The aim is to find the pressure that brings the lattice parameter a of LaLuO3 (P-3m1) to 3.729 Å, to within 0.002 Å. Calculations use MACE-MPA-0+D3(BJ) in MACE. Only the settings 0, 1.5, 3 and 6 GPa are available for runs.

A first run at 0 GPa returns 3.752 Å. Next comes 3 GPa, chosen because pressure usually shortens the lattice parameters and the value so far is too high. This run gives 3.735 Å. The step went the right way but not far enough, so we go on to 6 GPa. It gives 3.726 Å. Closest to 3.729 Å is 6 GPa, with 3.726 Å, but it still lies outside the tolerance, as does its neighbour in the pair 3 GPa and 6 GPa. The target lies between their results. Drawing a straight line between them, it would be met at about 5.0 GPa.

The following table gives each run in turn, from first to last.

| pressure (GPa) | a (Å) |
|---|---|
| 0 | 3.752 |
| 3 | 3.735 |
| 6 | 3.726 |